# Search among films with (10-10) faces for a target surface energy

Which of 10 films with (10-10) faces has a surface energy of 0.519 J/m², within 0.040 J/m²? I calculated the surface energy with CHGNet 0.3.0 in the chgnet package, one candidate at a time.

The following table shows, for every candidate, the mean nearest-neighbour distance known from earlier calculations.

```
candidate	crystal structure	film	mean nearest-neighbour distance (Å)
InN(10-10)	wurtzite	15.3 Å	2.15
ZrHfN2(10-10)	R-3m	4.6 Å	2.11
PdTe2(10-10)	CdI2 type	10.6 Å	2.69
NiPdSi(10-10)	P-62m	21.3 Å	2.34
Ag(10-10)	P6_3/mmc	10.2 Å	2.89
Mg2ZnO3(10-10)	P-3m1	10.4 Å	2.01
CoPdO2(10-10)	R-3m	5.0 Å	1.88
FeGe(10-10)	P6/mmm	10.0 Å	2.41
Fe2Si(10-10)	P-3m1	6.8 Å	2.33
FeTe(10-10)	NiAs type	7.1 Å	2.56
```

I relied on a trend seen in earlier results for films with (10-10) faces: where the mean nearest-neighbour distance is larger, the surface energy mostly falls.

1. A first run for CoPdO2(10-10) gives 0.744 J/m².
2. That is too high, so I turned next to a crystal with a larger mean nearest-neighbour distance: Mg2ZnO3(10-10), whose mean nearest-neighbour distance is 2.01 Å. It gives 2.040 J/m².
3. The result for Mg2ZnO3(10-10) moved away from the target, against the rule of thumb, so the mean nearest-neighbour distance is not all that counts. I continue the search. Since the result is too high, the next candidate has a larger mean nearest-neighbour distance. I chose Ag(10-10) (2.89 Å), which gives 0.515 J/m².

So this is the crystal that the search was meant to find, reached after three runs.